Among 13 crystals that contain scandium, the task is to identify a crystal whose mean nearest-neighbour distance equals 1.902 Å within 0.030 Å. Each candidate in turn is calculated with PBE in Quantum ESPRESSO.

Each candidate's mean atomic mass is known from the outset and is listed below.

| candidate | mean atomic mass (u) |
|---|---|
| LaScO3 (cubic perovskite) | 46.4 |
| LaYSc2O6 (R32) | 41.4 |
| Sc2HfPbO6 (P4/mmm) | 57.2 |
| Ba2ScTaS6 (R-3) | 69.3 |
| Sc2PbB2O7 (R32) | 35.9 |
| ScAl3O6 (P-3m1) | 22.2 |
| Sc2TaNbO8 (I-4) | 41.0 |
| Sc2InBN4 (I-4m2) | 33.9 |
| ScGaN2 (Pna2_1) | 35.7 |
| Sc2GeTe3Se (Imm2) | 89.2 |
| Sc2Pt3Si2 (Pbam) | 104.5 |
| Sc2RuBiO6 (R3) | 49.6 |
| ScPdC2 (P4/nmm) | 43.8 |

For crystals that contain scandium, it is known from earlier results that the mean atomic mass and the mean nearest-neighbour distance mostly rise together: those with a higher mean atomic mass tend to have a larger mean nearest-neighbour distance. This served as a guide in choosing.

1. The search begins with Ba2ScTaS6, for which the calculation gives 2.598 Å.
2. As this is above the target, the next candidate is ScAl3O6, whose mean atomic mass of 22.2 u is lower. Its calculation yields 1.905 Å.

This meets the target: ScAl3O6 has a value of 1.905 Å, close enough to 1.902 Å, found after two runs.